This entry determines the strain along [010] under uniaxial stress at which the volume per atom of TaNb3As2P2 (Cm) reaches 16.789 Å³, within 0.006 Å³, using PBE calculations in the unnamed plane-wave code. Runs exist for -2.4, -1.6, -0.8 and 0 % only.

At 0 %, the starting point, the result is 16.832 Å³.
The value so far is too high. Since stretching a crystal usually gives it more volume, the next setting is -1.6 %, on the side this points to. It gives 16.744 Å³.
A straight line through the last two runs reaches the target at about -0.78 %. The nearest available setting is -0.8 %, which gives 16.786 Å³.
Here the result is close enough to 16.789 Å³ to fall within the tolerance, which ends the search.